Calculations with PET-OMAD-S in UPET 0.3.1 are used to find the biaxial strain in the (001) plane at which the strain normal to the plane of CaZnO2 (Pmmn) equals 1.8 % to within 0.2 %. Runs can only be made at the following settings: -2.4, -1.2, +1.2 and +2.4 %.

The initial calculation is made at -1.2 % and returns 0.8 %. The result so far is too low, and a crystal that is stretched in a plane usually gets thinner across it. On that basis the search continues with -2.4 %, which returns 1.7 %. The search ends here, since the result is close enough to the target. Total: two runs.